Crystals of four elements: looking for a suitable net spin moment per atom

To find a crystal with a net spin moment per atom of 0.189 μB (within 0.020 μB) among 9 crystals of four elements, I ran PBE calculations in Quantum ESPRESSO 7.5, one candidate after another.

Earlier calculations already give us the mean nearest-neighbour distance for every candidate, listed here:

```
candidate	structure	mean nearest-neighbour distance (Å)
V2CdP4O14	P-1	1.6128
Rb2CrAgF6	Fm-3m	2.2238
Li2MnFeO4	P2	1.9989
GaFeNi2N	P4/mmm	2.0498
Ba2TaRuO6	P4/mmm	2.1658
Fe3Co2NiSn6	Cmmm	2.6311
Ba2NiMoO6	Fm-3m	2.1461
MnAlCoCu	P4mm	2.5134
Sr2NiIrO6	I4/m	2.0909
```

For crystals of four elements, previous results suggest that where the mean nearest-neighbour distance is larger, the net spin moment per atom is mostly larger too. I let that guide the search.

First up was Fe3Co2NiSn6, at 0.507 μB. With the result too high, I turned to Rb2CrAgF6, which has a smaller mean nearest-neighbour distance (2.2238 Å), and obtained 0.300 μB. A linear estimate from the last two points suggests a mean nearest-neighbour distance of roughly 2.0054 Å. The closest remaining candidate is Li2MnFeO4 at 1.9989 Å, which gave 0.000 μB. Fitting a straight line to the last two results gives a mean nearest-neighbour distance of 2.1406 Å or so for the target. Among the rest, Ba2NiMoO6 is closest at 2.1461 Å, and its value came to 0.200 μB. So this is the crystal in question, and the search ended after four runs.